# Matching a wanted volume per atom within a set of crystals that contain scandium

Among 12 crystals that contain scandium, a crystal with a volume per atom of 10.5 Å³, within 0.5 Å³, is sought. The candidates are calculated individually with PBEsol in Quantum ESPRESSO 7.5.

The table below gives the known mean atomic mass for every candidate.

| candidate | mean atomic mass (u) |
|---|---|
| ScInN2 (P4/mmm) | 47 |
| Sc3Hf (P-6m2) | 78 |
| ScGaN2 (C2/m) | 36 |
| Sc4SN3 (Pm-3m) | 32 |
| Sc3RuC4 (Immm) | 35 |
| YScAl2N4 (C2/m) | 30 |
| Sc2BiSb (P4/mmm) | 105 |
| ScTlS2 (R-3m) | 78 |
| CaLaScO4 (I4mm) | 41 |
| ScHfCo4Si4 (Cmmm) | 57 |
| YScGaN3 (I4mm) | 41 |
| YSc4GaN6 (P4mm) | 35 |

Previous calculations on crystals that contain scandium show that a larger volume per atom is mostly found together with a higher mean atomic mass. The next candidate is chosen with this in mind.

Calculation begins with CaLaScO4, which gives 14.4 Å³.

The value lies above the target. Moving to a lower mean atomic mass, the next choice is YScAl2N4 (mean atomic mass: 30 u), with the result 10.6 Å³.

Since the value is sufficiently close to the target of 10.5 Å³, this is the crystal that was being looked for. The search required two runs.